In this exercise, we look for the pressure at which InP (zinc blende) has a band gap of 1.367 eV, to within 0.020 eV. The calculations use G0W0@LDA in ABINIT. All calculations start from structures relaxed beforehand with PBEsol. The available runs cover 0, 1.5, 3 and 6 GPa, and no other settings.

The first run, at 0 GPa, gives 1.236 eV. With 1.5 GPa, the next run gives 1.368 eV. This is the only direction left, because the first run used the last setting at one end of the range and its value was too low. This is within the tolerance, so the search ends here. For exactly 1.367 eV, interpolating between the runs gives a setting of about 1.49 GPa.